### Tuning the mean nearest-neighbour distance of BSb (single layer) by biaxial strain in its plane

This search seeks the biaxial strain in its plane for which BSb (single layer) has a mean nearest-neighbour distance of 2.18 Å, with a tolerance of 0.01 Å. Each run is a PBE calculation performed in CP2K 2026.2. Within this study, a crystal can be evaluated at -1, 0, +1 and +2 % only.

The search begins at -1 %, where the result is 2.14 Å. The result up to this point is too low. Given that stretching a crystal usually moves its atoms apart, the setting 0 % is examined next. It gives 2.16 Å. According to a linear estimate based on the last two runs, the target should be met at about +1.0 %. At +1 %, the nearest setting that can be used, the result is 2.18 Å. This value satisfies the tolerance, and the search therefore ends.